### Search among crystals of space group P4/mmm for a target elastic constant C33

The aim was to find which of 12 crystals of space group P4/mmm had an elastic constant C33 of 114.96 GPa, within 10.00 GPa. The elastic constant C33 was calculated for one candidate at a time with SevenNet-l3i5 in SevenNet 0.13.0. The table below lists the mean nearest-neighbour distance of each candidate, taken from earlier calculations.

| candidate | mean nearest-neighbour distance (Å) |
|---|---|
| AuPdSn4 | 2.857 |
| CsKSn2Br6 | 3.165 |
| TiGe2SnO6 | 2.115 |
| TiMoN2 | 2.126 |
| NbV3 | 2.679 |
| DyBi2O4F | 2.382 |
| TiCrN2 | 2.090 |
| Co2NiSn | 2.627 |
| Ga2Ru | 2.555 |
| Ag2ClF | 2.577 |
| Sr3Fe2NiO6 | 2.183 |
| TaPbNO2 | 2.202 |

For crystals of space group P4/mmm, a larger mean nearest-neighbour distance had mostly gone with a lower elastic constant C33 in earlier results, and this was used to decide which candidate to try.

CsKSn2Br6 came first and gave an elastic constant C33 of 42.31 GPa. Being too low, the result pointed to a smaller mean nearest-neighbour distance. AuPdSn4 (2.857 Å) was calculated next and gave 68.84 GPa. Drawing a straight line through the last two results gave a mean nearest-neighbour distance of about 2.322 Å. DyBi2O4F, at 2.382 Å, was closest among those left and gave 113.27 GPa. This was the crystal that was sought, and the search stopped after three runs.